Here the search runs over 13 crystals of space group C2. The aim is a bulk modulus of 140.5 GPa, within 9.0 GPa, and each candidate is calculated separately with PET-OMat-S in UPET.

For each candidate, the volume per atom is already known from previous calculations, and the table below gathers them.

```
candidate     volume per atom (Å³)
TaVMo8Si3Ge3                14.812
Ti2TaVSi6Ge2                14.426
Fe6NiPtB8                    8.376
TaCrP8                      16.070
Sc2Al2GaInN6                10.534
ScGa2InB4N8                  8.985
Zr2HfO6                     25.318
Ti3TaSi4Ge4                 15.257
Cu3Pd7                      14.419
ZnHg2Se3                    27.230
Ta3Nb3C5N                   12.210
Ta2W2MoN5                   10.574
TaNbC2                      12.327
```

Earlier results for crystals of space group C2 show that those with a larger volume per atom mostly have a lower bulk modulus. This guides the choice of the next candidate.

1. For Ta2W2MoN5, the first candidate, the calculation gives a bulk modulus of 349.9 GPa.
2. Since the value is too high, the next candidate is Zr2HfO6, with a larger volume per atom of 25.318 Å³. Its result is 29.7 GPa.
3. This is too low, so the next candidate should have a smaller volume per atom: TaCrP8, with a volume per atom of 16.070 Å³. It gives 114.9 GPa.
4. Joining the last two results by a straight line, we expect the target at a volume per atom of about 13.291 Å³. Among those left, TaNbC2 (12.327 Å³) is nearest and gives 252.9 GPa.
5. A linear estimate from the last two results places the target near a volume per atom of 15.376 Å³. The closest candidate left is Ti3TaSi4Ge4, with 15.257 Å³. It yields 134.7 GPa.

The result meets the target of 140.5 GPa within the tolerance, and this crystal is the one sought.